The strain along [110] under uniaxial stress at which Ba2ZrTiO6 (P4/mmm) attains a transverse strain of -0.37 %, within 0.04 %, is sought through calculations with PBEsol in VASP. Values exist only at -1.6, -0.8, +0.8 and +1.6 %, with no intermediate settings.

The first run, at +0.8 %, gives -0.19 %. It is known that a crystal that is stretched in one direction usually shrinks across it. As the value obtained so far is too high, +1.6 % is chosen next and yields -0.38 %. The result matches the target of -0.37 % within the tolerance, so the search ends after two runs. The exact target of -0.37 % corresponds, by interpolation, to about +1.558 %.